# Identifying a crystal of specified transverse speed of sound among crystals that contain tellurium

Which of 11 crystals that contain tellurium has a transverse speed of sound of 3.328 km/s, to within 0.070 km/s? To answer this, candidates are calculated one after another with MACE-MPA-0 in MACE 0.3.16. For all candidates, the mean atomic mass is available in advance, as shown below.

| candidate | structure | mean atomic mass (u) |
|---|---|---|
| Cd4Te3Se | P-43m | 113.9 |
| Cu2HgSiTe3Se | Cm | 102.2 |
| Mn4Te2SeS | R3m | 73.2 |
| LaBiTeO2 | I4mm | 101.5 |
| BaTe | rock salt | 132.5 |
| MoTe2O9 | P-3m1 | 41.3 |
| LiInTeSe | P3m1 | 82.1 |
| Zn2CdTe2S | Cm | 88.4 |
| HgTe | zinc blende | 164.1 |
| VMoTe2 | P-3m1 | 100.5 |
| KTe2O6 | Fd-3m | 43.4 |

Among crystals that contain tellurium, a higher mean atomic mass has in earlier results mostly gone with a lower transverse speed of sound, and the selection is guided accordingly.

The first candidate is LiInTeSe, with a calculated transverse speed of sound of 1.525 km/s. As the result falls short of the target, the next candidate should have a lower mean atomic mass. MoTe2O9, at 41.3 u, is chosen and yields 4.588 km/s. According to a linear estimate based on the last two results, the target corresponds to a mean atomic mass of about 58.1 u. KTe2O6, at 43.4 u, is the closest candidate remaining and gives 3.294 km/s. It is thus the crystal that was sought, and the search ends here.